**Which biaxial strain in the (10-10) plane gives Cr2AlC (P6_3/mmc) the wanted volume per atom**

This search looks for the biaxial strain in the (10-10) plane that gives Cr2AlC (P6_3/mmc) a volume per atom of 10.6 Å³, within 0.1 Å³. Each run is a calculation with vdW-DF-cx in VASP. The calculations could be run only at -2, -1, 0, +1 and +2 %.

The search begins at 0 %, which gives 10.9 Å³.
The result is too high. Basic physics says that stretching a crystal usually gives it more volume. This makes -2 % the sensible next setting. It returns 10.6 Å³.
The value falls within the tolerance. With two runs, the search is complete.